Using PET-OMAD-S in UPET, we compute the heat capacity at 300 K of 12 crystals of space group P6_3/mmc one by one until a candidate reaches 19.5 J/(K·mol of atoms) within 0.3 J/(K·mol of atoms).

For every candidate, the mean atomic mass is already known and appears in the table below.

| candidate | mean atomic mass (u) |
|---|---|
| ZrBeSi | 42.8 |
| ScN | 29.5 |
| BaAuSb | 152.0 |
| BaLiAs | 73.1 |
| ScOs2 | 141.8 |
| NaNbS2 | 45.0 |
| OsB2 | 70.6 |
| K3As | 48.1 |
| Ag | 107.9 |
| HfBeSi | 71.9 |
| BaLiP | 58.4 |
| Li3N | 8.7 |

For crystals of space group P6_3/mmc, a higher mean atomic mass mostly goes with a higher heat capacity at 300 K in earlier results. We use this trend to choose the next candidate.

The search begins with K3As, which yields 25.8 J/(K·mol of atoms). A lower mean atomic mass should lower the result, so we calculate Li3N, with 8.7 u, and find 18.4 J/(K·mol of atoms). From a straight line through the two most recent results, the target corresponds to a mean atomic mass of about 14.6 u. The closest remaining crystal is ScN (29.5 u), with a result of 18.7 J/(K·mol of atoms). This is too low, so we turn to a crystal with a higher mean atomic mass: ZrBeSi, with a mean atomic mass of 42.8 u, gives 19.5 J/(K·mol of atoms). The crystal thus meets the target of 19.5 J/(K·mol of atoms), and no further candidate is needed.